# Finding the biaxial strain in the (10-10) plane at which ZnS (wurtzite) reaches a target band gap

Exercise: at which biaxial strain in the (10-10) plane does the band gap of ZnS (wurtzite) reach 3.47 eV, within 0.01 eV? Calculations with HSE06@PBE in GPAW answer this. Structures: relaxed with PBEsol before the calculations reported here. The available settings are limited to -0.75, 0, +0.75 and +1.5 %.

At -0.75 %, the first run gives 3.50 eV.

An end setting was used first and its value is too high. Only one side is left to search, and 0 % comes next, with 3.47 eV.

So the setting sought is 0 %, where the value is 3.47 eV. It took two runs to reach 3.47 eV.